Sought here is the biaxial strain in the (001) plane at which GaAlN2 (P-4m2) attains a band gap of 2.71 eV, within 0.01 eV, as calculated with PBEsol in VASP. Only the following settings are available for the runs: 0, +0.8, +1.6 and +2.4 %.

Starting at +0.8 %, the calculation yields 2.77 eV.

One run leaves the direction open, and the value is too high. The second run, at +2.4 %, gives 2.71 eV. With this, the search is complete after two runs.